Which of the crystals of space group P4/nmm that contain germanium has the wanted density?

The task is to find which of 11 crystals of space group P4/nmm that contain germanium has a density of 7.66 g/cm³, within 0.10 g/cm³. For this, the density of one candidate after another is calculated with rev-vdW-DF2, using CP2K.

The table below gives the known mean atomic mass of all candidates.

| candidate | mean atomic mass (u) |
|---|---|
| BaGeBr4 | 88.3 |
| TiGeSb | 80.8 |
| GeSnO2 | 55.8 |
| BaGeCl4 | 58.6 |
| PdWGe | 121.0 |
| NbGeSb | 95.8 |
| BaGeF4 | 47.7 |
| BaGeH4 | 35.7 |
| TiPdGe | 75.6 |
| ZrGeSb | 95.2 |
| ZrGeTe | 97.2 |

In earlier results for crystals of space group P4/nmm that contain germanium, crystals with a higher mean atomic mass mostly showed a higher density. Candidates are therefore picked with this trend in mind.

First, PdWGe is calculated, and a value of 12.25 g/cm³ is found. A lower mean atomic mass should bring the value down, so TiPdGe is chosen, with 75.6 u. Its result is 7.72 g/cm³. This crystal is therefore the one that was looked for, and the search is complete.